The task is to find, among 12 crystals that contain beryllium, one whose effective electron mass equals 0.78 mₑ to within 0.02 mₑ. Candidates are calculated one after another with PBEsol, using VASP. The following table gives the minimum direct gap for every candidate, taken from earlier calculations.

\begin{tabular}{lr}
\hline
candidate & minimum direct gap (eV) \\
\hline
BeCd5SeS5 (Cm) & 1.2 \\
BaBeTe2 (R-3m) & 0.9 \\
BeSeO4 (I-4) & 4.5 \\
ZnBeHgTe3 (Cm) & 0.9 \\
MgBeCdS3 (P3m1) & 2.1 \\
MgBeCd2Se4 (Pmm2) & 1.4 \\
ZnBeS2 (P-4m2) & 3.1 \\
LiBeP (P4/nmm) & 1.5 \\
Mg2BeCd2HgSe6 (Pm) & 1.0 \\
MgBe3HgS5 (R3m) & 1.4 \\
KBe2BH2O3 (R32) & 4.9 \\
Be2SiSnP4 (I-4) & 1.1 \\
\hline
\end{tabular}

Among crystals that contain beryllium, previous calculations indicate that a larger minimum direct gap usually goes with a larger effective electron mass. This trend informs which candidate to examine next.

Calculated first, MgBe3HgS5 has an effective electron mass of 0.33 mₑ. The last result lies below the target, which points to a crystal with a larger minimum direct gap. BeSeO4, at 4.5 eV, produces 0.78 mₑ. The result identifies this crystal as the one sought, which concludes the search.